# Progress on matching a set minimum direct gap among crystals that contain lead

The question for this part of the work was which of 10 crystals that contain lead reaches a minimum direct gap of 1.9 eV, within 0.1 eV. We answered it with LDA calculations in CP2K 2026.2, one candidate after another. All calculations start from structures that had previously been relaxed with PBEsol.

The mean atomic mass of every candidate is already known and is listed in the table below.

```
candidate           mean atomic mass (u)
Cd4Pb4SeS7 (Cm)                       99
CaPbSb4O12 (P-31m)                    51
Zn3Pb2SeS4 (R3m)                      82
Pb7Te2S5 (C2/m)                      133
Cd5PbS6 (P3m1)                        80
PbH2O2 (Cm)                           48
Pb5Te2Se3 (C2/m)                     153
PbSbAsO6 (P312)                       56
ZrTiPb2O6 (Amm2)                      65
TiSnPb2O6 (Pmm2)                      68
```

Within crystals that contain lead, earlier results show the mean atomic mass and the minimum direct gap moving in opposite directions for the most part, with a higher mean atomic mass mostly meaning a smaller minimum direct gap, and this informed the order of the search. The search opened with Pb7Te2S5, which gave 0.2 eV. The result was too low. We therefore chose a candidate with a lower mean atomic mass, ZrTiPb2O6 with 65 u, and obtained 2.1 eV. Following a straight line through the previous two results, we looked for a mean atomic mass near 72 u. The best match left was TiSnPb2O6, with 68 u, and it gave 1.9 eV. With this result the sought crystal had been found, and no further candidates were examined.